Which of 12 crystals that contain germanium has a formation energy of -2.09 eV/atom, within 0.10 eV/atom? To answer this, the formation energy is calculated for one candidate at a time with PBE in the unnamed plane-wave code. Earlier calculations provide the volume per atom of every candidate, as listed in the following table.

<table>
<tr><th>candidate</th><th>structure</th><th>volume per atom (Å³)</th></tr>
<tr><td>Zr3GeO8</td><td>C222</td><td>13.6</td></tr>
<tr><td>Ge13Sn3</td><td>P3m1</td><td>26.2</td></tr>
<tr><td>RuGe</td><td>CsCl type</td><td>14.0</td></tr>
<tr><td>Zr3GeO8</td><td>I4/mmm</td><td>10.8</td></tr>
<tr><td>Ti4SiGe</td><td>P-6m2</td><td>15.5</td></tr>
<tr><td>ZnIn2GeO6</td><td>P-6m2</td><td>12.5</td></tr>
<tr><td>Li2GeS3</td><td>Cc</td><td>20.8</td></tr>
<tr><td>Ge2Te6C</td><td>C222</td><td>40.6</td></tr>
<tr><td>Ge11Pb</td><td>P3m1</td><td>25.3</td></tr>
<tr><td>Ge3Sn3N8</td><td>P-6</td><td>14.7</td></tr>
<tr><td>SiGeO4</td><td>P-42_1m</td><td>8.9</td></tr>
<tr><td>Ni3PdSi2Ge2</td><td>Pm</td><td>13.7</td></tr>
</table>

Earlier results for crystals that contain germanium show that those with a larger volume per atom mostly have a higher formation energy. This trend, which holds for crystals that contain germanium, guides the choice of candidates.

1. Beginning with Ge13Sn3, the result is 0.05 eV/atom.
2. The result is above the target, which points to a crystal with a smaller volume per atom. SiGeO4, whose volume per atom is 8.9 Å³, gives -2.06 eV/atom.

This is the crystal sought, as its value is close enough to -2.09 eV/atom.